## Locating the biaxial strain in its plane at which MoSe2 (single layer) attains a required film height

This section describes a search for the biaxial strain in its plane at which the calculated film height of MoSe2 (single layer) equals 3.29 Å within 0.01 Å. All runs used r2SCAN as implemented in GPAW 26.7.0. Runs are available at -2, -1, 0, +1 and +2 % and at no other settings.

At -1 %, the calculated value is 3.33 Å.

The value is too high. A further run at +1 % was needed to determine the direction of the trend, and gives 3.29 Å. With the target of 3.29 Å now matched within the tolerance, the search ends after two runs.